The question here is at which thickness of a film with (11-20) faces the mean nearest-neighbour distance of NaSnP (P6_3mc) reaches 2.665 Å, within 0.004 Å. We answer it with calculations using PBE in the unnamed plane-wave code. Results can be looked up for the settings 3.9, 5.9, 7.9 and 9.8 Å, but not for any intermediate setting.

At 5.9 Å, the first run gives 2.652 Å. This value is too low. With only one run we cannot tell in which direction to move, so we try 3.9 Å next and get 2.606 Å. Wrong direction. The next run is on the other side, at 7.9 Å, and gives 2.666 Å. The result lies within the tolerance, and no further runs are needed.